We want the mean nearest-neighbour distance of SnPbBr4 (single layer) to come to 3.110 Å, give or take 0.009 Å, and we look for the share of Br replaced by I that does this. Each run is a PBEsol calculation in VASP. Our choice is restricted to 0, 50, 87.5 and 100 %, because these are the only settings at which a run can be done.

We start at 100 % and obtain 3.172 Å. With the first run at one end of the range giving too high a value, the search can only continue toward the other end. The next step is 87.5 %, which yields 3.111 Å. This is close enough to 3.110 Å, so the search is complete after two runs.